Search for a target volume per atom among crystals of space group R3m

Among 14 crystals of space group R3m, the one with a volume per atom of 22.3 Å³, within 0.7 Å³, is sought. Candidates are calculated one after another with MACE-MPA-0, using MACE. Known values of the mean atomic mass for all candidates are given in the table.

```
candidate   mean atomic mass (u)
Si6Ge                         34
Cu2BiCl                       93
Mg2TeSe                       64
Mg4CdTe5                      85
SiGe5Sn2                      79
VBC2                          21
ScSbO3                        43
Pt3SnPbTeS                   153
Mg3Cd4O7                      45
Zr2Fe2AsI                     83
LuGaO3                        59
Ge2SnPb                      118
GaInSbN                       80
Pb4TeSeS2                    137
```

For crystals of space group R3m, a higher mean atomic mass has in earlier results usually been accompanied by a larger volume per atom. The next candidate was selected accordingly.

The search begins with LuGaO3, which gives 13.0 Å³.

To raise the result, a candidate with a higher mean atomic mass is selected: Ge2SnPb (118 u), giving 30.3 Å³.

By a straight line through the last two points, the target corresponds to a mean atomic mass of about 91 u. Cu2BiCl, with 93 u, is the closest of the remaining crystals and gives 22.2 Å³.

This crystal is therefore the one sought.